The question considered here is the biaxial strain in the (0001) plane at which AlGa2InO6 (R3) attains a band gap of 2.436 eV, with a tolerance of 0.010 eV. Calculations with PBE+D3(BJ), carried out in Quantum ESPRESSO, are used to answer it. The underlying structures are those obtained from an earlier relaxation with PBE. Calculations are available only at -1, -0.5, 0, +0.5 and +1 %.

At -0.5 %, the starting point, the calculation gives 2.505 eV. Since the result exceeds the target and the direction of the dependence is not yet known, a further run follows at 0 %. The result there is 2.436 eV. With this result inside the tolerance, the search is complete after two runs.